The search seeks, among 10 crystals that contain oxygen, one with a Young's modulus of 195 GPa to within 8 GPa, calculating each candidate in turn with SevenNet-l3i5 in SevenNet 0.13.0.

From earlier calculations, the candidates have the following formation energies.

<table>
<tr><th>candidate</th><th>formation energy (eV/atom)</th></tr>
<tr><td>La2YAu3O6 (C2/m)</td><td>−2.21</td></tr>
<tr><td>BaSiO3 (cubic perovskite)</td><td>−2.43</td></tr>
<tr><td>BaRuO3 (cubic perovskite)</td><td>−1.71</td></tr>
<tr><td>BaSnO2 (P2_1/c)</td><td>−2.00</td></tr>
<tr><td>ScSbO4 (I-4)</td><td>−2.07</td></tr>
<tr><td>NaLaTiO4 (I4mm)</td><td>−2.96</td></tr>
<tr><td>BaHfAl2O6 (P4/mmm)</td><td>−2.85</td></tr>
<tr><td>ScZnAlO4 (R3m)</td><td>−2.74</td></tr>
<tr><td>CdBiO3 (R3)</td><td>−1.02</td></tr>
<tr><td>ScTaO4 (Cmmm)</td><td>−3.15</td></tr>
</table>

Candidates are selected according to a trend among crystals that contain oxygen: earlier results show that a higher formation energy mostly goes with a lower Young's modulus.

1. The first candidate, ScSbO4, gives a Young's modulus of 26 GPa.
2. To raise the result, NaLaTiO4, with a lower formation energy of −2.96 eV/atom, is calculated next: 147 GPa.
3. Since the value is too low, ScTaO4 follows, with its lower formation energy of −3.15 eV/atom. The result is 229 GPa.

The results so far and the search rule place the sought crystal at a formation energy between −3.15 eV/atom and −2.96 eV/atom, but none of the remaining candidates falls in this range. The closest result, 229 GPa, was obtained for ScTaO4.